A target surface energy: choosing among films with (11-20) faces

The task: among 11 films with (11-20) faces, find one with a surface energy of 1.80 J/m², within 0.06 J/m². Each candidate takes a PBE calculation in VASP 6.6.1, run one after another.

Earlier calculations give the mean nearest-neighbour distance of each candidate:

```
candidate         crystal structure    film  mean nearest-neighbour distance (Å)
Mg2ZnCdO4(11-20)               P3m1   5.0 Å                                 1.96
B2SbP(11-20)                   P3m1   3.5 Å                                 1.94
In5As4P(11-20)                  R3m   8.7 Å                                 2.63
Co2PBr(11-20)                 P-6m2   6.5 Å                                 2.22
CaGa2Sb2(11-20)                R-3m   8.7 Å                                 2.71
CdS(11-20)                 wurtzite   4.2 Å                                 2.48
Cs2O(11-20)                    R-3m  10.6 Å                                 2.72
VB2(11-20)                   P6/mmm   4.5 Å                                 1.90
CaCd2As2(11-20)               P-3m1   4.5 Å                                 2.74
MgFeB4(11-20)                P6/mmm   7.5 Å                                 1.91
Zn2SeS(11-20)                  P3m1   7.9 Å                                 2.34
```

We can use a trend from earlier results: in films with (11-20) faces, a larger mean nearest-neighbour distance usually comes with a lower surface energy. Starting with Zn2SeS(11-20), we get a surface energy of 0.28 J/m². Since the value is too low, the next candidate has a smaller mean nearest-neighbour distance: VB2(11-20) with 1.90 Å, giving 3.30 J/m². From the last two results, a linear estimate gives a mean nearest-neighbour distance of about 2.12 Å. We take Co2PBr(11-20), the nearest remaining crystal at 2.22 Å, and get 0.53 J/m². That is too low, so the next crystal should have a smaller mean nearest-neighbour distance: MgFeB4(11-20), with 1.91 Å. It gives 1.79 J/m². That matches 1.80 J/m² closely enough, and we have found our crystal.